### Search over biaxial strain in the (0001) plane for a set strain normal to the plane of BiTe (P-3m1)

BiTe (P-3m1): which biaxial strain in the (0001) plane gives a strain normal to the plane of -1.182 %, to within 0.200 %? Calculations with PET-MAD-S 1.6+D3(BJ) in UPET should answer this. We are restricted to -1.6, -0.8, +0.8 and +1.6 %. Any other setting cannot be run.

Starting at -1.6 % gives 2.091 %. The result is too high, and a crystal that is stretched in a plane usually gets thinner across it. Moved to +0.8 % accordingly, which gives -1.164 %. That meets the target of -1.182 % within tolerance. No further runs needed.